Goal: a shear modulus of 45 GPa (tolerance 2 GPa) among 11 crystals of space group Pm. Method: PET-OMat-S in UPET, one candidate per run.

The volume per atom of each candidate is known from earlier calculations and is listed below.

```
candidate     volume per atom (Å³)
Zn6WTeN8                    12.804
NiPtIr2Ge4                  15.673
AlIn7AsN7                   16.668
FeNiP                       11.033
Pt3RuSiGe3                  16.017
Ni4CuAgSb2                  14.423
Ga4SbAs2N                   21.567
Si5Sn3                      25.592
Si5SnN8                     11.542
YScAl2N4                    13.503
Ta2PtWSi2Ge2                15.814
```

To choose among the candidates, I rely on earlier results for crystals of space group Pm, which show that those with a larger volume per atom mostly have a lower shear modulus.

My first calculation was for FeNiP. It gave 79 GPa.

The result is above the target. Next came AlIn7AsN7, with a larger volume per atom of 16.668 Å³, which gave 45 GPa.

That matches the target of 45 GPa within the tolerance, so this is the crystal I was after.